The aim is to find the biaxial strain in the (0001) plane that brings the maximum zone-centre phonon frequency without LO shift of BP (P-6m2) to 995.94 cm⁻¹, with a tolerance of 7.00 cm⁻¹. Runs were done with LDA in SIESTA. Runs can only be performed at the following settings: -2, -1, 0, +1 and +2 %.

At -1 %, a value of 1036.48 cm⁻¹ is obtained. The value is above the target. Since a single run does not show which way to go, a second one was made at +1 %, giving 964.32 cm⁻¹. A straight line through the last two runs reaches the target at about +0.1 %. The nearest available setting is 0 %, which gives 1000.29 cm⁻¹. This falls within the tolerance, so the search is complete after three runs.